The task is to find the biaxial strain in the (10-10) plane at which GaInO3 (R32) has a band gap of 1.613 eV, allowing a deviation of 0.020 eV. To do so, we perform calculations with LDA in SIESTA. These calculations start from crystal structures that had been relaxed with PBEsol. Only the settings -1.5, 0, +1.5 and +3 % are available for the calculations.

A first calculation is made at 0 %. The result is 1.540 eV. The result falls short of the target. With only one point, the right direction is unknown, so a second calculation follows at +3 %. It gives 1.199 eV. Since the last step took us further from the target, we try −1.5 %, on the opposite side. The result is 1.612 eV. The value agrees with the target of 1.613 eV within the tolerance, which concludes the search after three runs.

For reference, every run from the preceding steps is collected in the following table, in the order of execution.

| strain (%) | band gap (eV) |
|---|---|
| 0 | 1.540 |
| 3 | 1.199 |
| −1.5 | 1.612 |